Calculations with r2SCAN in VASP are used to find the share of S replaced by Se that brings the band gap of Li2MgSnS4 (Pc) to 3.1 eV, within 0.1 eV. Calculations are available only at the following settings: 0, 12.5, 50, 75 and 100 %.

The run at 75 % comes first and gives 2.5 eV. A second run is needed to find the direction, since the value is too low. At 100 % it gives 2.4 eV. The last step led away from the target. At 12.5 %, on the other side, the value is 2.9 eV. The last step fell short of the target, so the search continues to 0 %, which gives 3.1 eV. This is within the tolerance, which ends the search after four runs.